Screening crystals of space group P6_3/mmc for a target maximum zone-centre phonon frequency without LO shift

We want to find, among 14 crystals of space group P6_3/mmc, one whose maximum zone-centre phonon frequency without LO shift is 411.7 cm⁻¹ to within 20.0 cm⁻¹. Each candidate is calculated in turn with r2SCAN in VASP.

Below, each candidate is shown with its mean atomic mass, known beforehand.

\begin{tabular}{lr}
\hline
candidate & mean atomic mass (u) \\
\hline
SrAl2As2 & 58 \\
CaAuAs & 104 \\
Ag & 108 \\
SrInSn & 107 \\
CsHgSb & 152 \\
Rh & 103 \\
SrAl2Bi2 & 112 \\
SrAlSn & 78 \\
Nb2PbC & 101 \\
BaAgBi & 151 \\
BaO & 77 \\
GaAgO2 & 52 \\
AlC & 19 \\
SrGaSn & 92 \\
\hline
\end{tabular}

To pick candidates, we rely on what earlier results for crystals of space group P6_3/mmc show: those with a higher mean atomic mass mostly have a lower maximum zone-centre phonon frequency without LO shift. The search begins with CaAuAs, at 220.7 cm⁻¹. Below target. The next choice is BaO, with a lower mean atomic mass of 77 u. Its result is 253.1 cm⁻¹. Because the result is too low, we choose GaAgO2 next, whose mean atomic mass of 52 u is lower. Its value is 697.1 cm⁻¹. Because the result is too high, we choose SrAl2As2 next, whose mean atomic mass of 58 u is higher. Its value is 422.8 cm⁻¹. This is the crystal we were looking for, so the search ends here, after four runs.